### Searching crystals that contain iron for a chosen density

Which of 10 crystals that contain iron has a density of 8.39 g/cm³, within 0.20 g/cm³? We calculate the density for one candidate at a time with EAM in LAMMPS. As a guide, here is the known mean atomic mass of every candidate.

```
candidate           mean atomic mass (u)
Fe3Co3NiPd2 (P31m)                 68.43
Fe2Co2Ni (R3m)                     57.65
Fe2Ni9Pd (Cmmm)                    62.20
Fe3CoNi5Pd3 (Pmm2)                 69.93
FePt2Mo (Pmmm)                    135.49
Fe2CoPd (I4/mmm)                   69.26
Fe2CoNi5 (Pmmm)                    58.01
Fe6PdPt (P4/mmm)                   79.57
Fe2CoPt (I4/mmm)                   91.43
Fe6CoPd5 (P4/mmm)                  77.18
```

Earlier results on crystals that contain iron show mean atomic mass and density rising together in most cases. So a higher mean atomic mass points to a higher density.

Fe2CoPd is tried first. Its density is 9.21 g/cm³. That is too high. So we take a crystal with a lower mean atomic mass: Fe2Ni9Pd, at 62.20 u. It gives 9.07 g/cm³. The result exceeds the target, so a lower mean atomic mass is needed. Fe2Co2Ni has 57.65 u and gives 8.48 g/cm³. This crystal fits. No further candidate is needed.